The band gap of CdZnS2 (R3m) as a function of thickness of a film with (11-20) faces

Using PBEsol in VASP, we search for the thickness of a film with (11-20) faces that gives CdZnS2 (R3m) a band gap of 2.5 eV, within a tolerance of 0.1 eV. Keep in mind that the runs are limited to 3.9, 5.9, 7.9 and 9.8 Å.

A first run at 5.9 Å comes out at 2.2 eV. The value is too low, and one run alone does not show the direction, so we add a run at 7.9 Å. Result: 2.1 eV. The value moved away from the target, so the next run is at 3.9 Å, in the opposite direction, giving 2.5 eV. So 3.9 Å does it, with 2.5 eV. That took three runs.